**Search among crystals that contain caesium for a chosen minimum direct gap**

We searched 13 crystals that contain caesium for one with a minimum direct gap of 2.5 eV, to within 0.2 eV. Candidates were calculated one after the other with RPBE in GPAW 26.7.0. We did not relax the structures again. They had already been relaxed with PBE.

For all candidates, the mean atomic mass is already known. The values are given in the following table.

| candidate | mean atomic mass (u) |
|---|---|
| CsKF2 (P4/mmm) | 52.5 |
| Cs3ICl2 (P-6m2) | 99.4 |
| CsAsF6 (R-3) | 40.2 |
| Cs2RbYF6 (Fm-3m) | 55.4 |
| Cs3KAg2As2 (Pm) | 100.4 |
| CsInTeSe (Fmmm) | 113.6 |
| Cs3KAg2Bi2 (Pm) | 133.9 |
| CsGaTeSe (Fmmm) | 102.3 |
| Cs2RbInF6 (Fm-3m) | 58.0 |
| Cs2Sn2Br3Cl3 (P-4m2) | 84.9 |
| CsYTi2O6 (P4/mmm) | 41.4 |
| CsAlTeSe (Fmmm) | 91.6 |
| Cs3KAg2Sb2 (Pm) | 112.1 |

The choice is guided by earlier results for crystals that contain caesium: those with a higher mean atomic mass mostly have a smaller minimum direct gap. A first calculation for Cs2RbInF6 gives 5.7 eV. Since the result is too high, we moved to a higher mean atomic mass and calculated CsGaTeSe (102.3 u), obtaining 1.9 eV. A linear estimate from the last two results places the target near a mean atomic mass of 95.3 u. The closest remaining candidate is CsAlTeSe, at 91.6 u, which gives 2.4 eV. The search is complete: this is the crystal being looked for.